Searching crystals of four elements for a chosen bulk modulus

The task: find, among 12 crystals of four elements, a crystal whose bulk modulus equals 30 GPa to within 5 GPa. r2SCAN calculations in VASP handle one candidate at a time. For each candidate, the table gives the volume per atom known from earlier calculations.

| candidate | volume per atom (Å³) |
|---|---|
| AlGaPN (Pmm2) | 15.1 |
| Be6BiAsP2 (Fmm2) | 15.1 |
| Sr6SiGeO2 (P4/mmm) | 25.7 |
| RbMg4As2P (P4/mmm) | 25.4 |
| In2BAsP2 (P3m1) | 21.8 |
| K2TaNbO6 (Fm-3m) | 12.8 |
| Sc2AlInN4 (P-4m2) | 13.7 |
| AlInBiP (Pmm2) | 28.6 |
| Ba2AlOsS6 (Fm-3m) | 21.6 |
| Hg4TeSe2S (P3m1) | 30.2 |
| AlInSbAs (P3m1) | 28.8 |
| Cs2AgAsBr6 (Fm-3m) | 32.9 |

We let earlier results guide the choice: for crystals of four elements, the bulk modulus is mostly lower where the volume per atom is larger.

First we compute K2TaNbO6 and find a bulk modulus of 202 GPa.

The result exceeds the target. Next comes Cs2AgAsBr6, whose volume per atom is larger at 32.9 Å³, and it yields 27 GPa.

The result satisfies the target 30 GPa, so the search ends here. It takes two runs.